This section determines the strain along [110] under uniaxial stress at which the band gap of B2TeS2 (I4_1md) reaches 2.07 eV, within 0.01 eV. The answer is obtained from MS2 calculations in GPAW 26.7.0. Before these calculations, all structures were relaxed with PBE. The available runs are restricted to the settings -3.6, -2.4, -1.2 and 0 %.

The first run, at 0 %, gives 2.31 eV.

Because the initial run was made at the extreme setting and its value was too high, the search could continue in one direction only. At -1.2 % the value is 2.27 eV.

The last step brought the result closer without reaching the target. A further step to -2.4 % gives 2.21 eV.

Since the last step did not go far enough, the setting is advanced to -3.6 %, which yields 2.07 eV.

With this result the target of 2.07 eV is met within the tolerance, and the search ends.